## Finding the pressure that gives Mg4CBr4 (I4/mmm) a target mean nearest-neighbour distance

The mean nearest-neighbour distance of Mg4CBr4 (I4/mmm) depends on the pressure, and PBE runs in Quantum ESPRESSO 7.5 are used to find where it reaches 2.55 Å, within 0.01 Å. The set of permitted settings is limited to 0, 1.5, 3 and 6 GPa.

The initial run is made at 0 GPa and gives 2.59 Å. The result is too high, and because pressure usually brings the atoms closer together, the search moves to 1.5 GPa. This run gives 2.57 Å. A straight line through the last two runs reaches the target at about 3.0 GPa. The nearest available setting is 3 GPa, which gives 2.55 Å. The result matches the target 2.55 Å within the tolerance, so no further runs are needed.